A target effective electron mass in crystals that contain titanium

Out of 12 crystals that contain titanium, we want the one with an effective electron mass of 0.98 mₑ, give or take 0.07 mₑ. Each candidate gets its own PBE run in GPAW 26.7.0. The geometries here were relaxed with PBEsol first. These calculations used them as they were. Here is what earlier calculations give for the band gap of each candidate.

```
candidate   structure  band gap (eV)
BaCa2Ti3O9       Cmmm            1.9
NaTi2BiO6      P4/mmm            2.0
SrTi2PbO6        Imm2            2.1
Ti2N2O         Cmc2_1            2.2
TiCO4          P6_3mc            3.6
TiCd2SnO6          R3            2.2
ZrHfTiGeO8        I-4            3.2
TiSiO4         I4_1md            1.6
TiSiO4           P321            3.4
SrTi2PbO6       Fm-3m            2.0
ZrHfTiSiO8         P2            2.6
TiSnSe4O12        P-1            2.7
```

Earlier results on crystals that contain titanium tell us something. Band gaps and effective electron masses mostly rise together there. A larger band gap points to a larger effective electron mass. That guides the search.

We start with SrTi2PbO6 (Imm2). Its effective electron mass comes out at 0.70 mₑ. The value is too low, so we move to a larger band gap. We take Ti2N2O (2.2 eV) and get 0.93 mₑ. This crystal fits. The search ends here.